Using MACE 0.3.16 and MACE-MPA-0, we look for the pressure at which the calculated density of VCrSe4 (Imma) equals 5.593 g/cm³, allowing a deviation of 0.010 g/cm³. Keep in mind that runs are available only at 0, 0.5, 1 and 2 GPa, so the answer has to be one of these values.

Our first run is at 0 GPa, and it comes out at 5.449 g/cm³.

Since the value is too low and pressure raises the density, there is no need to test settings on the other side. The next run, at 1 GPa, produces 5.588 g/cm³.

This meets the target of 5.593 g/cm³ within the tolerance, and the search is complete.